## Setting the mean nearest-neighbour distance of Si3N4 (P31c) by adjusting the biaxial strain in the (0001) plane

The task is to find the biaxial strain in the (0001) plane at which Si3N4 (P31c) has a mean nearest-neighbour distance of 1.742 Å, to within 0.001 Å. The mean nearest-neighbour distance is calculated with PBEsol in VASP 6.6.1. We are restricted to runs at 0, +0.5, +1 and +1.5 %.

Starting at 0 %, we obtain 1.732 Å. It is known that stretching a crystal usually moves its atoms apart. Since the value so far is too low, this points the search toward +1 %, and that setting gives 1.738 Å. A linear estimate based on the last two runs gives about +1.67 %. Running at the nearest setting, +1.5 %, yields 1.742 Å. This meets the target of 1.742 Å within the tolerance, and the search ends.

Every calculation mentioned above appears in the table below, listed in the order it was run.

| strain (%) | mean nearest-neighbour distance (Å) |
|---|---|
| 0 | 1.732 |
| 1 | 1.738 |
| 1.5 | 1.742 |